# Search over biaxial strain in the (001) plane for a set mean nearest-neighbour distance in ZrN (rock salt)

For ZrN (rock salt), the biaxial strain in the (001) plane is varied until the mean nearest-neighbour distance comes within 0.0010 Å of 2.2775 Å. All runs use WC in SIESTA. No setting other than 0, +0.8, +1.6 and +2.4 % is open for a run.

The first calculation is done at 0 %. It gives 2.2850 Å. The first run sat at the edge of the available settings. It came out too high. Settings on only one side are left to try. The run with +1.6 % gives 2.2704 Å.

By a straight line through the last two results, the target lies at about +0.82 %. +0.8 % is the nearest setting that can be used. It gives 2.2778 Å. That is within the allowed distance from 2.2775 Å. The search is complete.

Runs, in the order performed:

| strain (%) | mean nearest-neighbour distance (Å) |
|---|---|
| 0 | 2.2850 |
| 1.6 | 2.2704 |
| 0.8 | 2.2778 |